The aim was to find the pressure for which ReMo (Cmm2) has a density of 15.620 g/cm³, to a tolerance of 0.020 g/cm³. Calculations were carried out with PBE in VASP. Runs are available at 0, 3, 6 and 9 GPa and at no other settings.

The search started at 0 GPa, where the value obtained was 15.207 g/cm³. The current result was too low, and given that pressure raises the density, the appropriate next setting was 3 GPa. This run returned 15.352 g/cm³. A linear estimate based on the last two runs places the target near 8.5 GPa. We therefore calculated at 9 GPa, the closest available setting, and obtained 15.629 g/cm³. With this value inside the tolerance, the search was concluded.